At which biaxial strain in the (001) plane does the electronic permittivity of BiBrO (Pnma) reach 6.63, within 0.01? You answer this with PBEsol calculations in the unnamed code. Only the settings 0, +0.75, +1.5 and +2.25 % are available for runs.

Run one uses 0 % and returns 6.74.

The first value is too high, and the setting behind it already lies at the edge of the range. The remaining candidates all lie on one side, and +1.5 % comes next. It yields 6.63. That meets the target within the tolerance. The search ends here, after two runs.